This part looks for a crystal among 9 crystals of space group P4mm whose formation energy is −2.7376 eV/atom, with a tolerance of 0.0300 eV/atom. Candidates are calculated one after the other with LDA, using VASP.

For each candidate, the mean nearest-neighbour distance has been calculated before, and the values are given in the table below.

| candidate | mean nearest-neighbour distance (Å) |
|---|---|
| Hf2Ge2SeS | 2.65 |
| Zr3Ag3Sn2 | 2.89 |
| PdRu2Si3 | 2.41 |
| Co2PdSi3 | 2.31 |
| HfVW2N2 | 2.12 |
| ZrTiPb2O6 | 2.06 |
| RuMoSi3Ge | 2.51 |
| PdPtRuSi3 | 2.57 |
| TaAlCoIr | 2.53 |

Previous results for crystals of space group P4mm indicate that the formation energy is mostly higher where the mean nearest-neighbour distance is larger. This relation guided the search.

1. The search starts with PdRu2Si3, which gives −0.5101 eV/atom.
2. The result lies above the target, so ZrTiPb2O6 is tried next, as its mean nearest-neighbour distance is smaller (2.06 Å). It gives −2.7441 eV/atom.

With this value inside the tolerance, this crystal is the one that was looked for.